At which biaxial strain in the (001) plane does the mean nearest-neighbour distance of ScInN2 (Pmm2) reach 2.2568 Å, within 0.0010 Å? Calculations with PBEsol in VASP 6.6.1 answer this. The available settings are -1.5, -0.75, 0, +0.75 and +1.5 %, and no others.

The first run is at +1.5 %. It gives 2.2619 Å. So far the value is too high. Since stretching a crystal usually moves its atoms apart, we move to 0 %. The result is 2.2510 Å. A straight line through the last two runs reaches the target at about +0.80 %. The nearest available setting is +0.75 %. It gives 2.2563 Å. This is within the tolerance. The search ends.